# SiO2 (P6_322): setting the minimum direct gap by changing the biaxial strain in the (11-20) plane

At which biaxial strain in the (11-20) plane does the minimum direct gap of SiO2 (P6_322) reach 5.411 eV, within 0.005 eV? Calculations with PBE in the unnamed plane-wave code answer this. Only the values -0.75, 0, +0.75 and +1.5 % can be sampled in the calculations.

We start at 0 %. The result is 5.486 eV.

The value is too high. With one run, the direction is not yet known. A second run at +1.5 % gives 5.412 eV. The result is within the tolerance, so the search stops. In total we made two runs.